At what thickness of a film with (11-20) faces does the ionisation energy of HgCdTe2 (P3m1) come to 5.35 eV? A result within 0.01 eV is accepted, and each run is made with LDA in Quantum ESPRESSO 7.5. Prior to these calculations, each crystal structure was relaxed with r2SCAN. Calculations can be carried out at the following settings only: 4.6, 6.9, 9.2 and 11.5 Å.

First, the calculation is carried out at 6.9 Å. The result is 5.51 eV. The value exceeds the target, but one run does not show which way to go. A further run at 11.5 Å is made, and 5.34 eV is obtained. The required value, 5.35 eV, is reproduced within the tolerance, and the search is concluded.